# Strain along [0001] under uniaxial stress and the volume per atom of Zr2InC (P6_3/mmc)

The aim is to find the strain along [0001] under uniaxial stress at which the volume per atom of Zr2InC (P6_3/mmc) reaches 17.62 Å³, within 0.02 Å³. This is determined by calculations with PBEsol in VASP. Runs are restricted to the settings -3, -2, -1 and 0 %.

The first run, at 0 %, gives 17.94 Å³.

At this stage the result was too high. It is known that stretching a crystal usually gives it more volume. Accordingly, the search moved to −1 %, where the calculated value was 17.83 Å³.

A linear estimate from the last two runs places the target near −2.9 %. The closest available setting is −3 %, which gives 17.62 Å³.

This result lies within the tolerance, and the search ended.